**Matching a required density within crystals of space group I4/m**

I am looking for a crystal among 11 crystals of space group I4/m whose density is 8.906 g/cm³, give or take 0.500 g/cm³. Each candidate is calculated separately with LDA in GPAW 26.7.0.

For each candidate I already have the mean atomic mass:

```
candidate  mean atomic mass (u)
Sr4CaO5                    47.1
HfTiPb2O6                  73.7
ScAg4                      95.3
ScAu4                     166.6
Sr2TaGaO6                  52.2
Ca2TiSnO6                  34.3
Sr2ZnWO6                   52.0
TiSnPb2O6                  67.7
BaFe2S4                    53.9
Li2LuCl5                   45.8
TiAu4                     167.1
```

Earlier results for crystals of space group I4/m show that those with a higher mean atomic mass mostly have a higher density. I used this to guide the choice.

First run: Ca2TiSnO6, giving 4.983 g/cm³. The value lies below the target, which points to a higher mean atomic mass. The next candidate is HfTiPb2O6, with 73.7 u, and it yields 9.765 g/cm³. The straight line through the last two results meets the target near a mean atomic mass of 66.6 u, so I ran TiSnPb2O6, whose mean atomic mass of 67.7 u is the closest left. It gives 9.117 g/cm³. The result meets the target value 8.906 g/cm³, so this is the crystal I was looking for.